Question: at which strain along [0001] under uniaxial stress does the volume per atom of GeTe (R3m) reach 26.226 Å³, within 0.030 Å³? Calculations with PBEsol in VASP are used to answer it. Runs are available only at -1.2, 0, +1.2 and +2.4 %.

At +1.2 %, the starting point, the result is 26.401 Å³. At this stage the value is too high. Given that stretching a crystal usually gives it more volume, 0 % is the setting to try. It returns 26.226 Å³. This lies within tolerance of the target of 26.226 Å³, and the search ends after two runs.